**Tuning the mean nearest-neighbour distance of LuS (rock salt) by share of S replaced by Se**

Using the unnamed code with HSE06, we search for the share of S replaced by Se giving LuS (rock salt) a mean nearest-neighbour distance of 2.6902 Å, within 0.0060 Å. Any run has to use one of 0, 25, 50, 75 and 100 %.

The first run, at 25 %, gives 2.7210 Å.

This lies above the target. A second run at 0 % sets the direction and gives 2.6884 Å. This lies within the tolerance of the target, so the search ends after two runs.